The goal is to find, among 13 films with (11-20) faces, one with an electron affinity of 4.30 eV to within 0.10 eV. We compute the electron affinity candidate by candidate, using HSE06 in VASP 6.6.1. For the structures, we used ones already relaxed with r2SCAN, a separate method from the one used here.

From earlier calculations we already know the band gap of each candidate:

```
candidate          crystal structure    film  band gap (eV)
ZnGeN2(11-20)                    R3m   9.6 Å          1.360
In5Sb3As2(11-20)                 R3m   6.7 Å          0.862
SnPb4Te5(11-20)                 R-3m   9.1 Å          1.249
GaHgSbTe(11-20)                  R3m   8.9 Å          1.381
In2SbAs(11-20)                  P3m1   8.9 Å          1.518
Ga2BAs3(11-20)                  P3m1   3.9 Å          2.400
LaLuO3(11-20)                   P3m1   5.6 Å          3.604
Al3Ga2As5(11-20)                 R3m   8.0 Å          1.767
MgZnO2(11-20)                    R3m   6.5 Å          3.665
Sr2Au2AsP(11-20)               P-6m2  11.0 Å          0.452
GaAlAs2(11-20)                   R3m  10.0 Å          1.405
AlGa2SbAs2(11-20)               P3m1  10.3 Å          1.236
Li5NCl2(11-20)                  R-3m   3.6 Å          2.055
```

So for films with (11-20) faces, earlier results say the band gap and the electron affinity mostly move in opposite directions. A larger band gap tends to mean a smaller electron affinity, and we pick on that basis.

The search opens with LaLuO3(11-20), with an electron affinity of 1.32 eV. This undershoots. The search turns to In5Sb3As2(11-20), whose band gap is smaller at 0.862 eV. The result is 4.24 eV. So this is the crystal we were looking for.